Tuning the volume per atom of MnB2 (P6/mmm) by biaxial strain in the (0001) plane

This study addressed the biaxial strain in the (0001) plane required for a volume per atom of 7.627 Å³ in MnB2 (P6/mmm), within 0.010 Å³. The volume per atom was calculated with PET-OMat-S using UPET. Only the settings 0, +0.75, +1.5 and +2.25 % were available for the calculations.

At 0 %, the initial run resulted in 7.545 Å³. Because stretching a crystal usually gives it more volume and the last result was too low, the search proceeded to +0.75 %. This run gave 7.627 Å³. The result was accordingly accepted as matching the target of 7.627 Å³, and the search was stopped.